**Mean nearest-neighbour distance of crystals of space group Imma: search for a target value**

Among 8 crystals of space group Imma, one with a mean nearest-neighbour distance of 2.91 Å (tolerance 0.02 Å) is sought. Each candidate is calculated in turn at the optB88-vdW level in CP2K 2026.2.

The mean atomic mass of each candidate is already known and is listed below.

| candidate | mean atomic mass (u) |
|---|---|
| NbBiTe4 | 135.4 |
| WSnTe4 | 135.5 |
| WMoO6 | 47.0 |
| AlGaS3 | 38.6 |
| AlGaSe3 | 66.7 |
| LaIn2 | 122.8 |
| LaGa2 | 92.8 |
| WSnSe4 | 103.1 |

The selection uses a trend from earlier results for crystals of space group Imma: where the mean atomic mass is higher, the mean nearest-neighbour distance is mostly larger. The first candidate is WSnSe4. Its mean nearest-neighbour distance comes out as 2.60 Å. The result falls short of the target. The next candidate has a higher mean atomic mass: NbBiTe4 (135.4 u), which gives 2.90 Å. This is the required crystal. The search is complete after two runs.